Given 12 crystals that contain iridium, we look for one whose mean nearest-neighbour distance equals 2.75 Å within 0.01 Å, calculating candidates one by one with PBE in VASP. Each candidate's mean atomic mass, known in advance, is given below.

| candidate | structure | mean atomic mass (u) |
|---|---|---|
| LaLuIr6B4 | P6/mmm | 125.87 |
| NiIrSi4 | C2/m | 60.54 |
| IrRuSi2 | Pmn2_1 | 87.36 |
| PtIr3 | Cu3Au type | 192.94 |
| YCoIrSi2 | I-4m2 | 79.25 |
| CoNi6IrSi4Ge4 | Pm | 62.89 |
| NiCuIr | P3m1 | 104.82 |
| CoNi2Ir3Si3 | P3m1 | 93.03 |
| TiIrSi2 | P4/mmm | 74.06 |
| Co2Ir | I4/mcm | 103.36 |
| Cu2Ir | CdI2 type | 106.44 |
| NiIr3 | Cu3Au type | 158.84 |

Among crystals that contain iridium, a higher mean atomic mass mostly goes with a larger mean nearest-neighbour distance, according to earlier results. The search uses this rule. Start with NiCuIr. The result is 2.54 Å. This is too low, so a crystal with a higher mean atomic mass is tried next: NiIr3, whose mean atomic mass is 158.84 u. It gives 2.69 Å. A straight line through the last two results puts the target at a mean atomic mass of about 180.45 u. Of the remaining candidates, PtIr3 comes nearest (192.94 u). It gives 2.75 Å. The search therefore ends with this crystal.